We sought the biaxial strain in the (001) plane at which the mean nearest-neighbour distance of ZrN (rock salt) reaches 2.2749 Å, within 0.0010 Å, using PBE calculations in SIESTA 5.4.2. Only the settings 0, +1, +2 and +3 % are accessible in the present set of runs.

Starting from 0 %, we obtain 2.3032 Å. +2 % was tried next, because the first run, made at the end of the range of settings, gave a value that was too high and left candidates on one side only. It gave 2.2860 Å. The linear estimate from the last two runs is about +3.3 %. Choosing the nearest setting, +3 %, gives 2.2753 Å. This lies within the tolerance, and the search for 2.2749 Å ended after three runs.